At which strain along [010] under uniaxial stress does the density of W3Si5Ge (Cm) reach 10.41 g/cm³, within 0.02 g/cm³? We answer this with r2SCAN calculations in VASP. The available settings are -1.5, 0, +1.5 and +3 %. No other settings can be run.

Starting at 0 % yields 10.30 g/cm³.

The current value is too low, and stretching a crystal usually lowers its density. We therefore try -1.5 % and get 10.41 g/cm³. The value is close enough. The search ends after two runs.